The question considered is which biaxial strain in the (001) plane brings the mean nearest-neighbour distance of BaCaTi2O6 (P4/mmm) to 2.133 Å, with a tolerance of 0.002 Å. It is answered by PBEsol calculations in VASP. The search is restricted to the computed settings, namely 0, +1.5, +3 and +4.5 %.

The search begins at 0 %, where the result is 2.099 Å. As stretching a crystal usually moves its atoms apart, and the value obtained so far was too low, the search continued with +1.5 %. The result was 2.110 Å. From the last two points, a linear estimate puts the target at roughly +4.6 %. The nearest setting is +4.5 %, where the result is 2.132 Å. As the result falls within the tolerance, the search is complete.